Which of these 14 crystals that contain titanium has a formation energy of -0.6853 eV/atom, within 0.0700 eV/atom? I calculate the formation energy one candidate at a time, with optB86b-vdW in VASP. Known mean nearest-neighbour distances of the candidates, from earlier calculations:

| candidate | structure | mean nearest-neighbour distance (Å) |
|---|---|---|
| Ti3Co3Si2Pb | P-62m | 2.39 |
| Ti2Ni | antifluorite | 2.51 |
| HfTi3Si2Ge2 | Pm | 2.56 |
| Ti4Cr2AlSn | R-3m | 2.65 |
| HfTi2MoN4 | Pmm2 | 2.14 |
| SrTi2Si2 | P-3m1 | 2.70 |
| HfTi2VN4 | Pmm2 | 2.12 |
| TiAl3 | I4/mmm | 2.75 |
| Ba2TiSnO6 | Pmm2 | 2.14 |
| HfTiTa2Si8 | P2 | 2.57 |
| TiSiN2O | Cc | 1.72 |
| TiAlCoCu | Pmm2 | 2.41 |
| TiNbAlC | P-3m1 | 2.33 |
| HfTiSi2 | Cmmm | 2.64 |

Previous results for crystals that contain titanium link mean nearest-neighbour distance and formation energy. Those with a larger mean nearest-neighbour distance mostly have a higher formation energy, and I choose on that basis.

1. I start with Ba2TiSnO6. Its formation energy comes out at -2.9385 eV/atom.
2. Too low a result was obtained, and the next candidate, TiAl3, was picked for its larger mean nearest-neighbour distance of 2.75 Å. Its result is -0.4154 eV/atom.
3. The last two results, joined by a straight line, point to a mean nearest-neighbour distance of about 2.68 Å. I pick SrTi2Si2, at 2.70 Å, and get -0.2053 eV/atom.
4. The rule of thumb fails for SrTi2Si2: its result moved away from the target. The mean nearest-neighbour distance alone is not enough. I continue. To bring the value down, the next choice has a smaller mean nearest-neighbour distance: HfTi3Si2Ge2, at 2.56 Å, giving -0.6757 eV/atom.

This crystal fits, which ends the search.